For RuSi (P2_13), we look for the biaxial strain in the (111) plane that brings the mean nearest-neighbour distance to 2.362 Å, allowing a tolerance of 0.001 Å. Each run is a calculation with HSE06 in the unnamed code. It is worth stating the constraint explicitly: the only settings available for runs are -0.75, 0, +0.75 and +1.5 %.

The first run, at +0.75 %, gives 2.367 Å.

The value so far is too high. Since stretching a crystal usually moves its atoms apart, the next setting should lie on the side this indicates, and so we take 0 %, which gives 2.362 Å. That meets the tolerance, and we can stop after two runs.